**Selecting from crystals that contain tin by Debye temperature**

We have 13 crystals that contain tin and want one with a Debye temperature of 452 K, within 10 K. The Debye temperature is calculated for one candidate at a time, with PET-OMat-S using UPET 0.3.1.

The following table shows the mean nearest-neighbour distance of the candidates, as found in earlier calculations.

\begin{tabular}{lr}
\hline
candidate & mean nearest-neighbour distance (Å) \\
\hline
Si6SnC (R3m) & 2.165 \\
Si3Sn3N8 (Pm) & 1.827 \\
Ga4Co6GeSn3 (C2) & 2.481 \\
Si5Sn (P3m1) & 2.399 \\
Mg4ZrSi2SnN8 (P1) & 1.880 \\
TiMnCo4Sn2 (P4/nmm) & 2.608 \\
CaSnPbCl6 (P312) & 2.819 \\
Si3GeSn2N8 (Pm) & 1.800 \\
Si20Ge2SnPb (P1) & 2.393 \\
CoCuPdSn (Pmm2) & 2.702 \\
CuSn (NiAs type) & 2.646 \\
Si7Ge3Sn4 (Imm2) & 2.495 \\
NiCuSnBi (Pmm2) & 2.590 \\
\hline
\end{tabular}

Since earlier results for crystals that contain tin show that a larger mean nearest-neighbour distance mostly goes with a lower Debye temperature, we can use the mean nearest-neighbour distance to guide the choice.

The search starts with CoCuPdSn, which gives 261 K. Below the target: a smaller mean nearest-neighbour distance is needed, and Si6SnC, at 2.165 Å, gives 491 K. This is too high, so a crystal with a larger mean nearest-neighbour distance comes next: Si20Ge2SnPb, with 2.393 Å. It gives 463 K. A straight line through the last two results puts the target at a mean nearest-neighbour distance of about 2.483 Å. Of the remaining candidates, Ga4Co6GeSn3 comes nearest, with 2.481 Å, and gives 321 K. A linear estimate from the two most recent results suggests a mean nearest-neighbour distance of roughly 2.400 Å. The closest candidate left is Si5Sn, at 2.399 Å, which yields 451 K. With this result the search ends: this crystal is the one that was looked for.